Among 14 crystals that contain zinc, we search for one with an entropy at 298 K of 38.4 J/(K·mol of atoms) within 0.9 J/(K·mol of atoms), calculating each candidate separately with PBEsol in VASP.

Each candidate's mean atomic mass is known in advance and is given in the following table.

```
candidate     structure  mean atomic mass (u)
Zn2SeS             P3m1                  60.4
Zn3CdS4              Cm                  54.6
LiZnN      half-Heusler                  28.8
ZnCd3Te4          P-4m2                 114.1
Zn2CdS3            P3m1                  56.6
ZnHgS2             P3m1                  82.5
Sc2ZnCd         Heusler                  66.9
ZnCd3Te4          P-43m                 114.1
Mg3ZnSe4             Cm                  56.8
ZnBeTe2           P-4m2                  82.4
ZnAl2Te4            I-4                  90.0
KZnP           P6_3/mmc                  45.2
Ca2ZnN2          I4/mmm                  34.7
CaZn2P2           P-3m1                  46.6
```

The next candidate was chosen using a trend from earlier results for crystals that contain zinc: a higher mean atomic mass mostly goes with a higher entropy at 298 K. The first candidate is Zn3CdS4, and its entropy at 298 K comes out as 31.5 J/(K·mol of atoms). Because this is too low, we move to a higher mean atomic mass and calculate ZnBeTe2, whose mean atomic mass is 82.4 u. This gives 33.6 J/(K·mol of atoms). The result is below the target, so we choose a crystal with a higher mean atomic mass, namely ZnAl2Te4 (90.0 u). It gives 38.9 J/(K·mol of atoms). This is within the tolerance, and the search ended after three runs with this crystal.